Among 14 films that contain mercury, the one with an electron affinity of 4.746 eV, within 0.040 eV, was sought by calculating one candidate after another with PBEsol in Quantum ESPRESSO.

The table below lists the band gap of each candidate, as known from earlier calculations.

```json
[
  {"candidate": "Zn3Hg3Te2Se4(100)", "crystal structure": "–", "film": "11 Å, Te at the surface", "band gap (eV)": 0.5},
  {"candidate": "ZnHgSe2(11-20)", "crystal structure": "P3m1", "film": "8.3 Å", "band gap (eV)": 1.2},
  {"candidate": "Cd4HgSe4S(11-20)", "crystal structure": "R3m", "film": "8.6 Å", "band gap (eV)": 1.2},
  {"candidate": "CdHgTeSe(11-20)", "crystal structure": "–", "film": "9 Å, Se at the surface", "band gap (eV)": 0.7},
  {"candidate": "CdHgS2(11-20)", "crystal structure": "R3m", "film": "6.2 Å", "band gap (eV)": 1.3},
  {"candidate": "Hg2TeSe(11-20)", "crystal structure": "R3m", "film": "11.2 Å", "band gap (eV)": 0.3},
  {"candidate": "Hg5Se4S(11-20)", "crystal structure": "R3m", "film": "4.3 Å", "band gap (eV)": 1.1},
  {"candidate": "MgHg2SeS2(11-20)", "crystal structure": "P3m1", "film": "4.2 Å", "band gap (eV)": 2.3},
  {"candidate": "Hg3SeS2(110)", "crystal structure": "–", "film": "12 Å, Se at the surface", "band gap (eV)": 0.3},
  {"candidate": "KHgSb(11-20)", "crystal structure": "P6_3/mmc", "film": "4.8 Å", "band gap (eV)": 0.9},
  {"candidate": "MgHgTeSe(11-20)", "crystal structure": "R3m", "film": "11.1 Å", "band gap (eV)": 1.0},
  {"candidate": "MgZn3HgS5(11-20)", "crystal structure": "R3m", "film": "5.8 Å", "band gap (eV)": 2.0},
  {"candidate": "Hg5Se2S3(11-20)", "crystal structure": "R3m", "film": "8.5 Å", "band gap (eV)": 0.7},
  {"candidate": "Hg5TeSe4(100)", "crystal structure": "I-4m2", "film": "8.8 Å", "band gap (eV)": 0.5}
]
```

For films that contain mercury, previous results indicate that the electron affinity is mostly smaller when the band gap is larger, and the search made use of this. The first candidate is Zn3Hg3Te2Se4(100), whose electron affinity comes out as 4.391 eV. The value is too low, which points to a crystal with a smaller band gap, and Hg2TeSe(11-20), whose band gap is 0.3 eV, yields 4.731 eV. That matches 4.746 eV within the tolerance, so this crystal is the one being looked for.